We determine, with SOGGA in VASP, the pressure at which CdCu4HgSn2Te8 (Amm2) attains a mean nearest-neighbour distance of 2.573 Å to within 0.005 Å. Calculations are available only at 0, 2, 4 and 8 GPa.

We begin at 4 GPa and obtain 2.549 Å.

Because pressure usually brings the atoms closer together, a value that is too low points to 0 GPa. It gives 2.605 Å.

A straight line through the last two runs reaches the target at about 2.3 GPa. The nearest available setting, 2 GPa, gives 2.574 Å.

This meets the target of 2.573 Å within tolerance, ending the search after three runs.

The following table collects all runs above, in order of execution.

| pressure (GPa) | mean nearest-neighbour distance (Å) |
|---|---|
| 4 | 2.549 |
| 0 | 2.605 |
| 2 | 2.574 |